Target: a volume per atom of 16.49 Å³, within 0.20 Å³. Candidates: 11 crystals that contain fluorine. Each is calculated in turn with PBE+U in VASP.

The mean atomic mass is known for all candidates and is given here.

| candidate | mean atomic mass (u) |
|---|---|
| Zn2Co2OF6 (I4_1/amd) | 34.4 |
| Ti2NiCuF11 (C2/m) | 28.5 |
| Ni3BiF12 (Im-3m) | 38.3 |
| Ba2Ca2MnF10 (C2/m) | 40.0 |
| Na3CrF6 (P2_1/c) | 23.5 |
| RbBe3NiF9 (P-6c2) | 24.4 |
| K2NiHgF6 (Fm-3m) | 45.1 |
| SrCrAgF6 (P-31c) | 40.2 |
| Li2FeO2F (P-3m1) | 20.1 |
| CrCu2F6 (P4_2/mnm) | 32.6 |
| RbCo2F6 (Imma) | 35.3 |

Among crystals that contain fluorine, those with a higher mean atomic mass mostly have a larger volume per atom. The search uses this. Na3CrF6 is calculated first. It gives 13.01 Å³. This is too low. The next candidate is RbCo2F6, whose mean atomic mass is higher, at 35.3 u. It gives 15.55 Å³. A straight line through the last two results puts the target at a mean atomic mass of about 39.7 u. Of the candidates left, Ba2Ca2MnF10 comes nearest, with 40.0 u. It gives 16.38 Å³. That matches 16.49 Å³. Search done after three runs.